Goal: a Fermi velocity of 7.891 ×10⁵ m/s for CoSi2 (fluorite), within 0.030 ×10⁵ m/s, by choice of pressure. The runs are done with PBE in Quantum ESPRESSO. The choice of settings is limited to 0, 5, 10, 15 and 20 GPa.

We start at 5 GPa and obtain 7.508 ×10⁵ m/s. This is too low, and one run does not show which way to go. A second run at 10 GPa gives 7.648 ×10⁵ m/s.

From the last two runs, a linear estimate gives roughly 18.7 GPa. The nearest setting is 20 GPa, with a result of 7.884 ×10⁵ m/s. The value is close enough to the target, so the search ends after three runs.